This search looks for the strain along [0001] under uniaxial stress that gives SiC (P6_3mc) a density of 3.194 g/cm³, within 0.004 g/cm³. All runs use r2SCAN in the unnamed code. Runs can only be done at the following settings: 0, +1, +2 and +3 %.

We start at 0 % and get 3.222 g/cm³. Running +1 % next gives 3.195 g/cm³. The choice of side comes from the fact that stretching a crystal usually lowers its density, and the value before it was too high. That lands within the tolerance, so we are done after two runs.